For Se (P3_221), the pressure is varied until the mean nearest-neighbour distance equals 2.4581 Å within 0.0020 Å. All runs use PBE+D3 in GPAW 26.7.0. Only the settings 0, 2, 4 and 6 GPa can be used for runs.

The search begins at 0 GPa, which gives 2.4307 Å. The result from the first run, made at one end of the settings, is too low. The search is thus confined to one side, and 4 GPa follows. The value obtained is 2.4572 Å. With this, the target of 2.4581 Å is matched within the tolerance. The search ends here.